We want the shear strain between [1-100] and [0001] at which BN (wurtzite) has a mean nearest-neighbour distance of 1.5472 Å, to within 0.0006 Å. To find it we run PBEsol in Quantum ESPRESSO at several settings. Runs are possible only at 0, +1.5, +3 and +4.5 %.

The first run, at 0 %, gives 1.5598 Å. The first run sat at one end of the available range and came out too high, so only settings on one side remain. The next run uses +3 % and gives 1.5514 Å. A straight line through the last two runs reaches the target at about +4.5 %. The nearest setting we can use is +4.5 %, and it gives 1.5474 Å. This is close enough to the target of 1.5472 Å, and the search stops after three runs.